PBEsol calculations in GPAW locate the biaxial strain in the (10-10) plane that gives MnSe (NiAs type) a density of 6.18 g/cm³, within 0.01 g/cm³. The setup permits calculations at 0, +0.5, +1 and +1.5 % and at no other settings.

The first run, at 0 %, gives 6.30 g/cm³. The current result is too high, and stretching a crystal usually lowers its density. The search therefore tries +1 % next and obtains 6.22 g/cm³.

A linear estimate from the last two results points to roughly +1.50 %, so the next run goes to +1.5 %, the closest available setting, and returns 6.18 g/cm³. This is close enough to 6.18 g/cm³ to meet the tolerance, so no further runs follow.

All runs described so far appear in the table below in the order they were made.

| strain (%) | density (g/cm³) |
|---|---|
| 0 | 6.30 |
| 1 | 6.22 |
| 1.5 | 6.18 |